For SiC (zinc blende), the question is which thickness of a hydrogen-capped film with (110) faces gives an electron affinity of 3.146 eV, with a tolerance of 0.050 eV. The runs use revPBE in SIESTA 5.4.2. The crystal structures had been relaxed with PBE before these calculations. Calculations are available only at 4.6, 7.7, 10.8 and 13.9 Å.

At 4.6 Å, the first calculation gives 2.367 eV. At the first setting, which lies at the edge of the range, the value was too low. The search continues on the only side left, with 10.8 Å, and the result is 3.159 eV. That is close enough to the target of 3.146 eV, and the search stops here.